A target mean nearest-neighbour distance and where to find it among crystals that contain molybdenum

Here 11 crystals that contain molybdenum are checked one at a time for a mean nearest-neighbour distance of 2.226 Å, to within 0.040 Å, using rVV10 in the unnamed plane-wave code.

The candidates and their known mean atomic mass are as follows.

```
candidate  structure  mean atomic mass (u)
PtMoSe4        P-6m2                101.15
WMoS6           Amm2                 59.02
HfMo3Te8          Pm                123.93
WMoSe6          Amm2                 94.20
MoPBr          P-6m2                 68.94
VMoO5           P4/n                 32.41
TiMo3Se8       P-6m2                 80.62
MoTe2         P6_3mc                117.05
PtMoSe4         P2/m                101.15
Hf3MoS8        P-3m1                 73.99
CrMo3O12          Pm                 33.24
```

We can use a trend seen before in crystals that contain molybdenum: a higher mean atomic mass mostly comes with a larger mean nearest-neighbour distance. It points to the next candidate. Candidate one is VMoO5, which gives 1.740 Å. The last result sits below the target. Next comes Hf3MoS8, with its higher mean atomic mass of 73.99 u, and it gives 2.539 Å. By a linear estimate, the target needs a mean atomic mass of about 57.70 u. Among the remaining crystals, WMoS6 is closest at 59.02 u. Its result is 2.252 Å. This is the crystal we were looking for, so the search stops here.